This search looks for a minimum direct gap of 4.13 eV, within 0.10 eV, among 13 crystals of space group F-43m. Each candidate is calculated in turn, using LDA in GPAW 26.7.0. Before these calculations, all structures had been relaxed with PBE. Each candidate's mean atomic mass is already known. It is listed below.

| candidate | mean atomic mass (u) |
|---|---|
| ZnSO4 | 26.91 |
| HgSO4 | 49.44 |
| BaNaTiBiO6 | 51.32 |
| ZnGa4CdO8 | 41.76 |
| TiGeO4 | 30.75 |
| BaSrHfTiO6 | 54.73 |
| LaMgTlMoO6 | 55.95 |
| LiLaHfTiO6 | 46.82 |
| HfSiO4 | 45.10 |
| WSBr | 98.60 |
| KLaMgTeO6 | 42.59 |
| SrTiSnPbO6 | 55.74 |
| ZnIn4CdO8 | 54.65 |

Earlier results for crystals of space group F-43m show that those with a higher mean atomic mass mostly have a smaller minimum direct gap. This guides the choice.

1. First we calculate HgSO4. The minimum direct gap is 1.66 eV.
2. This falls short. The next candidate, ZnSO4, has a lower mean atomic mass of 26.91 u. Its result is 4.11 eV.

This is the crystal the search looked for.